The question is which biaxial strain in the (0001) plane gives BiSb3Te4Se2 (R3m) a density of 6.485 g/cm³, within 0.007 g/cm³. Runs at several settings with PET-MAD-S 1.6+D3(BJ) in UPET answer it. For reference, the available settings are 0, +1, +2 and +3 %, and no others.

The first run, at +1 %, gives 6.532 g/cm³.
The current value is too high. From physics, stretching a crystal usually lowers its density, so the search steps to +2 %. This gives 6.483 g/cm³.
That is close enough to the target of 6.485 g/cm³, and the search stops here.